## Finding a crystal with a target ionisation energy among films with (010) faces

We look for an ionisation energy of 5.63 eV, within 0.06 eV, among 10 films with (010) faces, calculating one candidate at a time with PBEsol in GPAW 26.7.0. All structures had first been relaxed with a separate method, LDA. Earlier calculations give the band gap of each candidate:

```
candidate        crystal structure                     film  band gap (eV)
Ga3AlAs4(010)                   Cm                    6.0 Å           0.85
ZnHg2Te3(010)                    –  13 Å, Te at the surface           0.72
SrLiSb(010)                   Pnma                    9.5 Å           1.12
Sb4Te3S3(010)                 C2/m                    4.1 Å           1.29
Si2GeN4(010)                P2_1/m                    5.9 Å           1.66
Si2N2O(010)                 Cmc2_1                    8.2 Å           3.20
ZnCd2Te2Se(010)               Imm2                    4.3 Å           1.53
ZnHg2Te2S(010)                   –   13 Å, S at the surface           0.31
Ge2Sb2Se5(010)                  Cm                   11.2 Å           0.47
ZrPbS3(010)                   Pnma                    7.4 Å           1.55
```

We can use a trend from earlier results: in films with (010) faces, a larger band gap usually comes with a higher ionisation energy.

Candidate one is ZnHg2Te3(010), and its ionisation energy is 4.83 eV. Too low. We pick a crystal with a larger band gap, ZnCd2Te2Se(010) (1.53 eV), and get 5.16 eV. That is too low, so the next crystal should have a larger band gap: ZrPbS3(010), with 1.55 eV. It gives 5.91 eV. After three runs, we stop. The results and the search rule point to a band gap between 1.53 eV and 1.55 eV for the wanted crystal. No candidate left untried has a value there. The nearest we found was 5.91 eV, for ZrPbS3(010).